Goal: a formation energy of -0.8065 eV/atom, within 0.0300 eV/atom, among 10 crystals that contain mercury. Method: PBEsol in ABINIT 10.8.3, applied to one candidate after another. We already know the mean atomic mass of every candidate. It is listed below:

| candidate | mean atomic mass (u) |
|---|---|
| InAu2HgSn (P-6m2) | 166 |
| Mg2Hg2SeS3 (P3m1) | 78 |
| MgHg4Te5 (I-4m2) | 146 |
| Cs2HgS2 (Pbam) | 106 |
| MgHgF3 (cubic perovskite) | 56 |
| Cs2HgTe2 (Pbam) | 144 |
| Hg6Sn2TeSe7 (Pm) | 133 |
| CdHgS2 (R3m) | 94 |
| Cs2HgTeS (Pmc2_1) | 125 |
| HgPb2Te3 (P-3m1) | 166 |

Earlier results on crystals that contain mercury help here. Where the mean atomic mass is higher, the formation energy is mostly higher. The next candidate is chosen on this basis.

We calculate Cs2HgS2 first. Its formation energy is -0.8879 eV/atom.

We are below the target. We pick a crystal with a higher mean atomic mass. That is Hg6Sn2TeSe7, with 133 u, and it gives -0.2230 eV/atom.

We are above the target. We pick a crystal with a lower mean atomic mass. That is Cs2HgTeS, with 125 u, and it gives -0.8047 eV/atom.

This crystal is the one sought. The search took three runs.